I sought, among 11 germanium-doped crystals, a crystal with a substitution energy of 5.732 eV within 0.200 eV. The substitution energy was computed with PBEsol in the unnamed plane-wave code, one candidate at a time.

I begin with the change in volume per atom of the candidates, known from earlier calculations and given in the table below.

| candidate | crystal structure | defect | change in volume (%) |
|---|---|---|---|
| CoPdSi | P-62m | Ge-doped, cell of 27 atoms | 0.8 |
| CdTe | wurtzite | Ge-doped, cell of 36 atoms | −1.3 |
| CaO | rock salt | Ge-doped, cell of 54 atoms | 3.4 |
| Ga2In5As5P2 | R3m | Ge-doped, cell of 42 atoms | 0.6 |
| NaSn2 | C2/m | Ge-doped, cell of 24 atoms | −1.7 |
| Sr4SnO6 | R-3c | Ge-doped, cell of 44 atoms | −1.5 |
| Mg2Al3GaO8 | R-3m | Ge-doped, cell of 28 atoms | 2.9 |
| Zn2PN3 | Cmc2_1 | Ge-doped, cell of 36 atoms | 1.8 |
| ZrHfSi2 | P2_1/m | Ge-doped, cell of 32 atoms | 0.4 |
| Nb3Si | Pm-3n | Ge-doped, cell of 32 atoms | 0.4 |
| Ta5Si3 | I4/mcm | Ge-doped, cell of 32 atoms | 0.3 |

My choice is guided by earlier results for germanium-doped crystals, in which those with a larger change in volume per atom mostly also show a higher substitution energy.

1. The search starts with Ge-doped CaO. Its substitution energy is 10.267 eV.
2. This is too high, so I turned to a crystal with a smaller change in volume per atom: Ge-doped CoPdSi, whose change in volume per atom is 0.8 %. It gives 0.929 eV.
3. A linear estimate from the last two results places the target near a change in volume per atom of 2.1 %. The closest remaining candidate is Ge-doped Zn2PN3 (1.8 %), which gives 3.002 eV.
4. On a linear estimate, the target corresponds to a change in volume per atom of about 3.1 %. Among the candidates not yet tried, Ge-doped Mg2Al3GaO8 is closest with 2.9 %. Its result is 5.595 eV.

The search is over: this is the crystal that meets the target of 5.732 eV.